We look for the share of O replaced by S that brings the distance to the site's neighbours of SrSnO3 (Imma) to 2.347 Å, within 0.004 Å, calculating each setting with HISS in the unnamed code. Only the settings 0, 2.78, 4.17 and 16.67 % are available, so the search is limited to these values.

At 16.67 %, the first result is 2.461 Å. The value from the first run, made at the extreme setting, is too high. With only one direction left, we take 4.17 % next. The result is 2.348 Å. The value lies within the tolerance of the target, so no further runs are needed.